Task: find the strain along [0001] under uniaxial stress at which the uniaxial stress of Cu3SeS2 (P-6m2) reaches 2.8 GPa, within 0.3 GPa. Each run calculates the uniaxial stress with SevenNet-l3i5 in SevenNet. Runs are possible only at -2.4, -1.2, +1.2 and +2.4 %.

At −1.2 %, the first calculation gives −1.5 GPa. It is known that more stretching needs more tensile stress. As the value so far is too low, +2.4 % is chosen next and yields 3.0 GPa. This meets the target 2.8 GPa within the tolerance. The search ends here, after two runs. By interpolation, the setting for exactly 2.8 GPa is about +2.24 %.